At what pressure does the minimum direct gap of InI (Cmcm) come to 0.88 eV, within a tolerance of 0.03 eV? Calculations with PBE in GPAW 26.7.0 are used to find out. The crystal structures used here had been relaxed beforehand with r2SCAN. For this question the available runs cover 0, 1.5, 3 and 6 GPa only.

The opening run is made at 0 GPa and comes out at 1.33 eV. Too high at the extreme setting, so the next run moves inward. At 1.5 GPa the result is 1.08 eV.

A straight line through the last two runs reaches the target at about 2.7 GPa. The nearest available setting is 3 GPa, which gives 0.90 eV. This result lies within the tolerance, and the search ends.